Question: which of the 13 crystals of space group Pm-3m has a bulk modulus of 44 GPa, within 8 GPa? I calculate the bulk modulus with PBE in the unnamed plane-wave code, one candidate at a time. Table of volume per atom for the candidates, taken from earlier calculations:

\begin{tabular}{lr}
\hline
candidate & volume per atom (Å³) \\
\hline
Mn3GaC & 11.0 \\
Sc3HfN4 & 11.5 \\
Ge4Se3S & 22.1 \\
Zr3InN4 & 12.5 \\
Fe4C & 10.6 \\
Sn4Te3Se & 31.7 \\
Zr4CN3 & 12.4 \\
Ga3InB & 18.4 \\
Ti3InN4 & 10.5 \\
Hf3InN4 & 12.2 \\
ZrIn3N4 & 13.2 \\
SrSn3Te4 & 34.3 \\
Co3HgC & 11.4 \\
\hline
\end{tabular}

Among crystals of space group Pm-3m, a larger volume per atom has mostly gone with a lower bulk modulus in earlier results, so I let the volume per atom guide my choice. For Mn3GaC, the first candidate, the bulk modulus is 213 GPa. That is above the target. I move to a larger volume per atom and take Sn4Te3Se (31.7 Å³), which gives 43 GPa. This is the crystal I was looking for, and the search ends after two runs.